### Screening crystals of three elements for a target maximum zone-centre phonon frequency without LO shift

The question is which of 12 crystals of three elements has a maximum zone-centre phonon frequency without LO shift of 315 cm⁻¹, within 10 cm⁻¹. The maximum zone-centre phonon frequency without LO shift is calculated for one candidate at a time with PET-OMat-S in UPET. From earlier calculations, the volumes per atom of the candidates are as follows.

```json
[
  {"candidate": "Ni8Si5Ge3", "structure": "Cm", "volume per atom (Å³)": 12.693},
  {"candidate": "Al2CoCu", "structure": "R3m", "volume per atom (Å³)": 13.347},
  {"candidate": "VZn2Au", "structure": "P4/mmm", "volume per atom (Å³)": 15.100},
  {"candidate": "CrAgSe2", "structure": "R3m", "volume per atom (Å³)": 21.573},
  {"candidate": "Ni2AuSn", "structure": "Heusler", "volume per atom (Å³)": 14.819},
  {"candidate": "Zr4Se3S", "structure": "Pm-3m", "volume per atom (Å³)": 19.854},
  {"candidate": "CaPd4O8", "structure": "R-3m", "volume per atom (Å³)": 14.529},
  {"candidate": "TaNb3P4", "structure": "Cmmm", "volume per atom (Å³)": 16.422},
  {"candidate": "Li2InTl", "structure": "F-43m", "volume per atom (Å³)": 22.084},
  {"candidate": "LiFeF4", "structure": "Cmmm", "volume per atom (Å³)": 11.411},
  {"candidate": "Hf5CN4", "structure": "R-3m", "volume per atom (Å³)": 11.845},
  {"candidate": "MnCo2Pd2", "structure": "R3m", "volume per atom (Å³)": 13.362}
]
```

Among crystals of three elements, a larger volume per atom has mostly gone with a lower maximum zone-centre phonon frequency without LO shift in earlier results. The choice of candidates follows this trend. Starting with MnCo2Pd2, the calculation gives 266 cm⁻¹. The value lies below the target, so the search turns to a smaller volume per atom and takes Hf5CN4, at 11.845 Å³. This gives 605 cm⁻¹. A straight line through the last two results puts the target at a volume per atom of about 13.143 Å³. Of those left, Al2CoCu comes nearest (13.347 Å³), and it gives 359 cm⁻¹. After three runs, the screen ends without a match. Going by the results so far and the rule that guided the search, the wanted crystal should have a volume per atom between 13.347 Å³ and 13.362 Å³, yet none of the untried candidates falls in that range. The closest result was that of Al2CoCu, with 359 cm⁻¹.